# Finding the biaxial strain in the (0001) plane that gives Hf3Si3N8 (R3) the wanted volume per atom

Which biaxial strain in the (0001) plane gives Hf3Si3N8 (R3) a volume per atom of 11.479 Å³, within 0.040 Å³? Calculations with PBEsol in VASP 6.6.1 settle this. We pick the answer from 0, +1.5, +3 and +4.5 %, because those are the only settings we can run.

We begin with +4.5 %, which gives 12.217 Å³.

So far the result is too high. We know that stretching a crystal usually gives it more volume, so the next run uses +1.5 % and gives 11.734 Å³.

Fitting a straight line to the last two runs puts the target near -0.1 %. We take 0 %, the closest setting, which yields 11.467 Å³.

This lies within the tolerance, so the search stops here after three runs.